**Which of the films that contain nitrogen has the wanted ionisation energy**

The question is which of 12 films that contain nitrogen has an ionisation energy of 6.692 eV, within 0.070 eV. I calculate the ionisation energy with HSE06@PBE in GPAW 26.7.0, one candidate at a time. These values use structures that I first relax with r2SCAN.

We already have the band gap for every candidate from earlier calculations. They are:

\begin{tabular}{lrrr}
\hline
candidate & crystal structure & film & band gap (eV) \\
\hline
Al2GaB3N6(10-10) & P31m & 4.3 Å & 3.218 \\
ZrBN2Cl(100) & I-4m2 & 7.8 Å & 3.902 \\
AlB3P2N2(010) & Cm & 6.1 Å & 1.814 \\
SrZn2N2(11-20) & P-3m1 & 3.6 Å & 1.387 \\
Si3As3N(0001) & P6\_3/m & 9.6 Å & 1.690 \\
CsCSN(100) & Pnma & 8.2 Å & 5.037 \\
GaAlN2(010) & Cm & 6.3 Å & 3.570 \\
AlGa5N6(10-10) & P31m & 4.8 Å & 2.568 \\
GaB2N3(100) & Imm2 & 4.1 Å & 2.281 \\
B2PN(11-20) & R3m & 8.6 Å & 1.192 \\
MgSiN2(010) & Pna2\_1 & 12.9 Å & 4.324 \\
NaNO2(110) & Imm2 & 12.1 Å & 4.408 \\
\hline
\end{tabular}

Among films that contain nitrogen, a larger band gap mostly goes with a higher ionisation energy, according to earlier results. That guides which candidate I try.

B2PN(11-20) goes first, at 5.287 eV. Too low, so I move to a larger band gap. Al2GaB3N6(10-10) has 3.218 eV and comes out at 5.864 eV. The result falls short, so a crystal with a larger band gap comes next. For NaNO2(110) (4.408 eV) I get 7.008 eV. The linear estimate from the last two results points to a band gap of about 4.079 eV. ZrBN2Cl(100) is nearest among those left, with 3.902 eV, and comes out at 7.209 eV. The value for ZrBN2Cl(100) moves away from the target, which shows that the band gap is not the whole story. Since the result lies above the target, I pick GaAlN2(010), whose band gap is smaller at 3.570 eV. It gives 6.721 eV. This meets the target 6.692 eV within the tolerance, and the search ends with this crystal.